# Searching crystals that contain tellurium for a chosen formation energy

Candidates are calculated one after another until one has a formation energy of −0.6197 eV/atom, within 0.0200 eV/atom. The pool holds 14 crystals that contain tellurium. The method is PET-MAD-S 1.6+D3(BJ) in UPET 0.3.1. The following table shows the mean nearest-neighbour distance for each candidate. The values come from earlier calculations.

| candidate | structure | mean nearest-neighbour distance (Å) |
|---|---|---|
| Ga2Te2ICl | P2/m | 2.45 |
| Zn6Te5S | Cm | 2.53 |
| ZnCd4Te3Se2 | R3m | 2.65 |
| Bi2Te3 | R-3m | 3.09 |
| Bi2Sb2Te5Se | R3m | 3.02 |
| InSbTe2S | R3m | 2.89 |
| BiPTe2Se | R3m | 2.86 |
| InSbTeSe2 | R3m | 2.81 |
| GaInTeSe | R3m | 2.63 |
| Mo4TeSeS6 | Pm | 2.44 |
| Bi4Sb4Te5Se6S | Pm | 2.92 |
| AsTeI | P3m1 | 2.88 |
| InTeCl | P6_3mc | 2.83 |
| Sb4TeSe5 | Cm | 2.84 |

This search draws on earlier results for crystals that contain tellurium. In those, the formation energy was mostly higher when the mean nearest-neighbour distance was larger. The next candidate is chosen accordingly. The search starts with Ga2Te2ICl. The result is −0.7531 eV/atom. The target is higher. Hence Zn6Te5S is tried, whose mean nearest-neighbour distance is larger at 2.53 Å. Its value is −0.6115 eV/atom. This crystal is the one that was looked for.